## How to set the pressure so that ZrHf (WC type) reaches a chosen maximum zone-centre phonon frequency without LO shift

At what pressure does ZrHf (WC type) reach a maximum zone-centre phonon frequency without LO shift of 99.3 cm⁻¹, to within 1.0 cm⁻¹? Calculations with MACE-MPA-0 in MACE can settle this. The choice is limited to 0, 1.5, 3 and 4.5 GPa, so any answer has to be one of those.

The run at 0 GPa is the starting point, and it yields 82.0 cm⁻¹. The first run already used the setting at the end of the range, and the value came out too low. That leaves only the settings on one side to try, so the next run was 1.5 GPa. It gave 90.7 cm⁻¹. Fitting a straight line to the last two runs suggests 3.0 GPa. The closest setting on offer is 3 GPa, and the result is 99.8 cm⁻¹. That is within the tolerance, so the search stops here.